Screening the elastic constant C11 of crystals of space group P3m1

Among 14 crystals of space group P3m1, we seek one whose elastic constant C11 is 104 GPa within 10 GPa, calculating candidates one by one with MACE-MPA-0 in MACE 0.3.16. The table below lists the mean nearest-neighbour distance of every candidate, taken from earlier calculations.

```
candidate      mean nearest-neighbour distance (Å)
Al2Ga4As5N                                   2.348
CaZnCd2O4                                    2.145
TiAlN2                                       1.927
Zn4Hg4Te3SeS4                                2.482
In2Ni2Au                                     2.614
AlCuO2                                       1.831
Ni2Ru5Si2Ge2                                 2.464
CdCu7O8                                      1.975
Si12SnC3                                     2.116
AlWN2                                        1.901
ScAlInN3                                     2.188
Ca2CdHgS4                                    2.637
Sr3SiSe                                      3.119
Cu2Ag2Au3Sn2                                 2.770
```

Among crystals of space group P3m1, a larger mean nearest-neighbour distance mostly goes with a lower elastic constant C11, according to earlier results. The search uses this trend to pick the next candidate.

1. The search opens with ScAlInN3, at 376 GPa.
2. The value is too high, which points to a larger mean nearest-neighbour distance. The next candidate, Sr3SiSe at 3.119 Å, gives 42 GPa.
3. This is too low, so a crystal with a smaller mean nearest-neighbour distance is next: Ca2CdHgS4, with 2.637 Å. It gives 56 GPa.
4. The next candidate, Zn4Hg4Te3SeS4, has a smaller mean nearest-neighbour distance of 2.482 Å, chosen because the last result was too low. Its result is 67 GPa.
5. Since the result falls short of the target, the next choice is Al2Ga4As5N, whose mean nearest-neighbour distance of 2.348 Å is smaller. It yields 109 GPa.

This is the crystal that matches 104 GPa, found after five runs.